This section finds the biaxial strain in the (001) plane at which SnO2 (rutile) has a band gap of 1.21 eV, within 0.02 eV. The runs use PBE in Elk. The structures used here come from an earlier relaxation with PBEsol. Runs are available only at -3, -2, -1 and 0 %.

Starting at 0 %, the value is 0.99 eV. Too low a result at the end of the range leaves only one direction open. The first run gave such a result. The next run therefore uses −2 %. It yields 1.17 eV. This is closer, but still short of the target. The next run goes on to −3 %. It gives 1.27 eV. The search ends without a match. −3 % and −2 % are adjacent settings, and their results bracket 1.21 eV. Neither is close enough. −2 % comes closest, at 1.17 eV. Between the two, a straight line crosses 1.21 eV at about −2.4 %.

The table below lists all runs in the order in which they were made.

\begin{tabular}{lr}
\hline
strain (\%) & band gap (eV) \\
\hline
0 & 0.99 \\
-2 & 1.17 \\
-3 & 1.27 \\
\hline
\end{tabular}